**Adjusting the biaxial strain in the (0001) plane to obtain a target strain normal to the plane for In2O3 (R-3c)**

The question addressed here was at which biaxial strain in the (0001) plane the strain normal to the plane of In2O3 (R-3c) would equal 2.00 % to within 0.20 %. It was answered with PBE calculations in VASP. The grid of settings comprised -2, -1, +1 and +2 % only.

A first calculation was made at +1 % and gave -0.98 %. The run so far had given a value that was too low. The next setting, -1 %, was taken on the side indicated because a crystal that is stretched in a plane usually gets thinner across it. It yielded 1.02 %. According to a linear estimate based on the last two runs, the target lay at about -2.0 %. The next run was therefore made at -2 %, giving 2.08 %. The result met the target of 2.00 % within the tolerance, so no further runs were made.